At which strain along [0001] under uniaxial stress does GeC (R-3m) have a density of 5.64 g/cm³, within 0.01 g/cm³? To find out, we run PET-OMAD-S calculations in UPET at several settings. Calculations are available only at -1.2, 0, +1.2 and +2.4 %, so the answer has to be chosen from among these settings.

Starting at +1.2 %, the result is 5.69 g/cm³. We know that stretching a crystal usually lowers its density. With the value so far too high, this tells us to continue with +2.4 %, and that run yields 5.64 g/cm³. That is close enough to the target, and the search is complete after two runs.